# Screening of crystals that contain nitrogen by band gap

We search 11 crystals that contain nitrogen for a band gap of 3.76 eV, within 0.10 eV, calculating one candidate at a time with optB88-vdW in VASP. Structural relaxation was done separately, with LDA, before these calculations.

For all candidates, the mean atomic mass is known in advance:

| candidate | structure | mean atomic mass (u) |
|---|---|---|
| Ga2InN3 | P3m1 | 49 |
| NbN | WC type | 53 |
| ScGa2N3 | P3m1 | 38 |
| GeSn2N4 | P2_1/m | 52 |
| Ga2SbN3 | P3m1 | 51 |
| HfTiTaN3 | P3m1 | 75 |
| Si2GeN4 | P2_1/m | 26 |
| HfTiTaN3 | P-3m1 | 75 |
| Hf2GeN4 | P2_1/m | 69 |
| MoN | P6_3mc | 55 |
| AlGa2N3 | P3m1 | 35 |

The choice is guided by earlier results for crystals that contain nitrogen, in which a higher mean atomic mass mostly coincides with a smaller band gap.

A first calculation for Ga2InN3 gives 0.43 eV.

The result falls short of the target. The next candidate therefore has a lower mean atomic mass: Si2GeN4 (26 u), which gives 3.79 eV.

This crystal meets the target of 3.76 eV within the tolerance, and the search stops.